A density of states near the Fermi level of 0.306 states/eV per atom, within 0.010 states/eV per atom, is to be found among 10 films that contain indium. Calculations with PBE in CP2K 2026.2 are carried out for one candidate at a time.

From earlier calculations, the mean nearest-neighbour distance is known for each of the candidates. The table below gives these values.

| candidate | crystal structure | film | mean nearest-neighbour distance (Å) |
|---|---|---|---|
| InTe(001) | rock salt | 6.3 Å | 3.040 |
| InCu2Au2Sn(001) | – | 13 Å, In at the surface | 2.750 |
| Zr2AlInC2N2(110) | – | 9 Å, Al at the surface | 2.155 |
| NbInC2(001) | – | 9 Å, In at the surface | 2.235 |
| InPb2Bi3(010) | – | 13 Å, In at the surface | 3.301 |
| InB2P3(10-10) | – | 8 Å, In at the surface | 2.076 |
| InAg2(0001) | – | 8 Å, Ag at the surface | 2.935 |
| InBi(0001) | – | 8 Å, In at the surface | 3.187 |
| In2Bi3(11-20) | – | 12 Å, In at the surface | 3.093 |
| GaInAu(111) | – | 7 Å, In at the surface | 2.721 |

Among films that contain indium, earlier results indicate that the density of states near the Fermi level is mostly higher where the mean nearest-neighbour distance is larger. The candidates are selected with this in mind. For the first candidate, InTe(001), the calculation gives 0.384 states/eV per atom. This result is too high, so a crystal with a smaller mean nearest-neighbour distance is taken next: InCu2Au2Sn(001), with a mean nearest-neighbour distance of 2.750 Å. It gives 0.464 states/eV per atom. For InCu2Au2Sn(001), the result departs from the target instead of approaching it. The mean nearest-neighbour distance therefore cannot be the sole guide, and the search goes on. A crystal with a smaller mean nearest-neighbour distance is needed because the last value is too high. The choice falls on NbInC2(001) (mean nearest-neighbour distance 2.235 Å), which gives 0.309 states/eV per atom. With this, the crystal that was sought has been found.